**Density screening of crystals of space group P6_3/mmc**

We calculate the density of 8 crystals of space group P6_3/mmc one by one with LDA in GPAW 26.7.0 until one lands within 0.10 g/cm³ of 7.22 g/cm³.

The table below lists the known mean atomic mass of each candidate.

```
candidate	mean atomic mass (u)
Ge	73
C	12
TiAs	61
MoS2	53
TaS2	82
TaSe2	113
MoSe2	85
MoTe2	117
```

Among crystals of space group P6_3/mmc, those with a higher mean atomic mass mostly have a higher density, according to earlier results. We use this to choose the next candidate.

The first candidate is Ge, with a density of 5.41 g/cm³. To raise the value, we pick a crystal with a higher mean atomic mass, TaSe2 at 113 u. It gives 9.32 g/cm³. Fitting a straight line to the last two points gives a mean atomic mass of roughly 92 u. Of the remaining crystals, MoSe2 comes closest at 85 u. It yields 7.19 g/cm³. This crystal satisfies the target of 7.22 g/cm³ within the tolerance, and the search closes after three runs.